On the share of Zr replaced by Hf required for a given lattice parameter a of Zr3Ti5N4 (Amm2)

Calculations with PBEsol, performed in Quantum ESPRESSO 7.5, are used to determine the share of Zr replaced by Hf at which Zr3Ti5N4 (Amm2) attains a lattice parameter a of 6.2072 Å, to within 0.0020 Å. The set of settings at which calculations were possible is limited to 0, 33.3, 66.7 and 100 %.

The starting point is 66.7 %, for which the calculation returns 6.1975 Å. This falls below the target. A second calculation, at 0 %, is needed to determine the direction of change, and it gives 6.2192 Å.

A straight line through the preceding two runs meets the target at approximately 37 %. Since 33.3 % is the nearest setting available, the calculation is made there, giving 6.2075 Å. Since this agrees with the target of 6.2072 Å to within the tolerance, the search concludes after three runs.